Searching crystals that contain aluminium for a chosen density

Which of 12 crystals that contain aluminium has a density of 6.318 g/cm³, to within 0.100 g/cm³? We calculate the density for one candidate at a time, using rigid-ion Morse in LAMMPS 22 Jul 2025.

The mean atomic mass is already known for all the candidates. It is listed below.

\begin{tabular}{lrr}
\hline
candidate & structure & mean atomic mass (u) \\
\hline
SrCa3Al6O13 & R3m & 25.12 \\
BaAl2SnO6 & P4/mmm & 40.60 \\
BaZrAl2O6 & I-42m & 37.85 \\
MgAl2O4 & spinel & 20.32 \\
SrTiAl2O6 & R32 & 28.54 \\
Al2O3 & R3m & 20.39 \\
Al4SnO8 & C2/m & 27.28 \\
ScAlO3 & I4/mcm & 23.99 \\
CaZrAl2O6 & P4/mmm & 28.13 \\
SrZrAl2O6 & P4/mmm & 32.88 \\
BaZrAl2O6 & P4/mmm & 37.85 \\
Al2SiO5 & Pnma & 20.26 \\
\hline
\end{tabular}

We can use earlier results for crystals that contain aluminium here: those with a higher mean atomic mass mostly have a higher density, so this guides the choice.

Our first calculation is for Al2O3, and it gives 3.854 g/cm³.

That falls short of the target, so we choose a candidate with a higher mean atomic mass, namely BaZrAl2O6 (P4/mmm) at 37.85 u. The calculation gives 5.954 g/cm³.

We are below the target, so we go to BaAl2SnO6, whose mean atomic mass is higher at 40.60 u. This gives 6.272 g/cm³.

That falls within the tolerance, so the search among the crystals is complete.